# Target strain normal to the plane of CrNiPdPt (P2/m) and the corresponding biaxial strain in the (010) plane

A strain normal to the plane of −1.11 %, within 0.10 %, was sought for CrNiPdPt (P2/m) by varying the biaxial strain in the (010) plane. All runs were performed with PBEsol in VASP 6.6.1. The settings available for the runs are limited to -1.6, -0.8, +0.8 and +1.6 %.

The search was begun at −1.6 %, where 1.58 % was obtained. Because a crystal that is stretched in a plane usually gets thinner across it, a value that is too high indicates on which side the next setting should lie. Accordingly, −0.8 % was tried, with a result of 0.72 %. A linear estimate from the last two runs places the target near +0.90 %. The run was made at +0.8 %, the closest setting available, and gave −0.61 %. According to a straight line through the two latest results, the target lies at about +1.40 %. At +1.6 %, the nearest possible setting, −1.15 % was obtained. The target of −1.11 % was thus met within the tolerance, and no further runs were made.